# Which of the crystals that contain nitrogen has the wanted Young's modulus

The search covers 10 crystals that contain nitrogen for a Young's modulus of 326.7 GPa, within 10.0 GPa. Each candidate is run separately with PET-OMat-S in UPET 0.3.1. Earlier calculations already provide the formation energies of the candidates, shown here:

| candidate | structure | formation energy (eV/atom) |
|---|---|---|
| ScAl2Ga2N5 | C2/m | -0.868 |
| Al5AsP3N | Cm | -0.622 |
| Ga4In2As3N3 | Cm | -0.099 |
| YScAlGaN4 | Pm | -1.233 |
| Ta7NbN8 | P-6m2 | -1.099 |
| Ta3CrCN3 | Pm | -0.849 |
| HfTi2CN2 | Imm2 | -1.513 |
| NbCrN2 | P3m1 | -0.616 |
| In2TeN | R-3m | 0.261 |
| Ga2In3N5 | Cm | -0.147 |

Among crystals that contain nitrogen, those whose formation energy is higher have mostly shown a lower Young's modulus in earlier results. The search uses this as a guide.

1. First up is Ta7NbN8, at 457.4 GPa.
2. To come down, the next choice is Al5AsP3N, whose formation energy of -0.622 eV/atom is higher. It gives 120.8 GPa.
3. A straight line through the two latest results reaches the target at a formation energy of about -0.914 eV/atom. Next is ScAl2Ga2N5, the closest left at -0.868 eV/atom, giving 333.0 GPa.

With this result the search has found its crystal, after three runs.